Selecting one of the crystals of space group Pmmm by its longitudinal speed of sound

This experiment searches 10 crystals of space group Pmmm for a longitudinal speed of sound of 2.323 km/s, allowing 0.200 km/s either way. Each candidate is calculated separately with PET-OMAD-S, using UPET 0.3.1. The following values of volume per atom come from earlier calculations on the candidates.

| candidate | volume per atom (Å³) |
|---|---|
| Ti2NbVSi4 | 14.2 |
| CsGeI2Cl | 36.0 |
| CsPbI2Cl | 42.1 |
| MgScB4 | 9.6 |
| LiLaCdSbAs | 23.3 |
| ScHfB4 | 9.8 |
| Ti2TaNbSi4 | 15.0 |
| Ti7TaSi8 | 14.3 |
| TiNbAl12W2 | 15.2 |
| CsSnI2Cl | 40.5 |

In earlier results for crystals of space group Pmmm, those with a larger volume per atom mostly had a lower longitudinal speed of sound. This trend is used to decide which candidate to try next.

1. The first run is for ScHfB4 and gives 7.895 km/s.
2. The value is too high, so the search turns to a larger volume per atom: CsGeI2Cl, at 36.0 Å³, gives 2.758 km/s.
3. A linear estimate from the last two results places the target near a volume per atom of 38.2 Å³. The closest remaining candidate is CsSnI2Cl, with 40.5 Å³, which yields 2.407 km/s.

The result matches the target of 2.323 km/s within the tolerance, and this crystal is the one sought. The search ends after three runs.